The question is which of 9 crystals of space group R32 has a band gap of 6.2 eV to within 0.2 eV. The band gap is obtained candidate by candidate from r2SCAN calculations in VASP 6.6.1. What we know beforehand is the mean atomic mass of every candidate, listed here:

```
candidate	mean atomic mass (u)
Ca2SiCO6	21.62
SrTi2B2O7	26.41
LuYSc2O6	44.98
ZnSiO3	28.29
HfAl2PbO6	53.56
NbAg2AsO6	47.96
Mo3As2P	78.11
SiO2	20.03
ZrFe2PbO6	50.61
```

Among crystals of space group R32, a higher mean atomic mass has mostly gone together with a smaller band gap in earlier results. This trend, which we apply only within crystals of space group R32, guides our choice.

The first candidate is ZnSiO3, whose band gap comes out at 4.0 eV. As this falls short, the next choice is SiO2, whose mean atomic mass of 20.03 u is lower, and its result is 6.3 eV. The search is thus finished after two runs, since this crystal is the one we set out to find.